Target for this search: a density of 4.05 g/cm³ for Ti2NbVO8 (Cm), within 0.01 g/cm³, set by choosing the biaxial strain in the (001) plane. The runs are done with PET-OMat-S+D3(BJ) in UPET. The available settings are -2, -1, 0, +1 and +2 %, and runs at settings in between are not possible.

The first run, at 0 %, gives 3.99 g/cm³.

At present the value is too low. Physics tells us that stretching a crystal usually lowers its density, so -2 % comes next. Its result is 4.09 g/cm³.

A straight line through the last two runs reaches the target at about -1.2 %. The nearest available setting is -1 %, which gives 4.04 g/cm³.

With this result inside the tolerance, no further runs are needed.

In the table that follows, each run described so far is listed in the order in which it was made.

| strain (%) | density (g/cm³) |
|---|---|
| 0 | 3.99 |
| -2 | 4.09 |
| -1 | 4.04 |